Finding a crystal with a wanted ionisation energy among films that contain tellurium

Using PBEsol in Quantum ESPRESSO, we will calculate the ionisation energy of 14 films that contain tellurium one by one until we find one at 4.774 eV, allowing a deviation of 0.040 eV.

Since the band gap of each candidate was calculated earlier, we can list it right away:

```
candidate	crystal structure	film	band gap (eV)
Cd3Te2Se(10-10)	–	12 Å, Se at the surface	1.117
ZnHg2Te2S(010)	Imm2	4.4 Å	0.998
MnCdTe2(11-20)	P3m1	4.5 Å	0.832
AlCuTe2(110)	I-42d	4.2 Å	1.734
Sb4Te5Se(010)	C2/m	8.5 Å	0.590
MgHgTeSe(11-20)	R3m	8.9 Å	1.248
SnPb2Te2Se(11-20)	P-3m1	4.4 Å	0.990
Sb2Te2Se(010)	C2/m	8.4 Å	0.428
Sn2TeS(11-20)	R-3m	8.5 Å	0.626
Zn4CdTe2Se3(11-20)	R3m	8.3 Å	1.644
Te5Se(100)	C2	17.6 Å	0.406
MgZn2Cd2Te5(010)	Imm2	4.5 Å	2.067
Zn3Te2Se(100)	Imm2	4.2 Å	2.429
MgZn2Te2Se(010)	Imm2	4.3 Å	1.772
```

Earlier results for films that contain tellurium show that those with a larger band gap mostly have a higher ionisation energy. We can use this to guide the choice.

Starting with Sn2TeS(11-20), the calculation yields 4.523 eV.

This is too low, so a crystal with a larger band gap is taken next: ZnHg2Te2S(010), with 0.998 eV. It gives 4.752 eV.

This crystal matches the target, which ends the search after two runs.